### Search over share of Ga replaced by Al for a given Young's modulus of GaP (zinc blende)

For GaP (zinc blende), the share of Ga replaced by Al is varied until the Young's modulus is within 1 GPa of 120 GPa. The runs use PBEsol in VASP. The available settings are limited to 0, 25, 50, 75 and 100 %.

The initial run is at 25 %. It gives 128 GPa. Too high so far. To find out which way to go, a second run is made at 50 %, with the result 124 GPa.

The linear estimate from the last two runs is about 75 %. The closest setting that can be run is 75 %, and it gives 120 GPa. The value falls inside the tolerance, which ends the search.